At which biaxial strain in the (001) plane does the volume per atom of SrSnO3 (Imma) come to 13.747 Å³, within 0.030 Å³? We answered this with MACE-MPA-0+D3(BJ) calculations in MACE. Only -1.5, -0.75, 0, +0.75 and +1.5 % are available as settings for the runs.

The run at 0 % gives 13.476 Å³. It is known that stretching a crystal usually gives it more volume. The result so far was too low, so the next setting was +0.75 %. This gave 13.608 Å³. A straight line through the last two runs reaches the target at about +1.54 %. The nearest available setting is +1.5 %, which gives 13.739 Å³. The target was 13.747 Å³, and this result is within the tolerance. The search ended after three runs.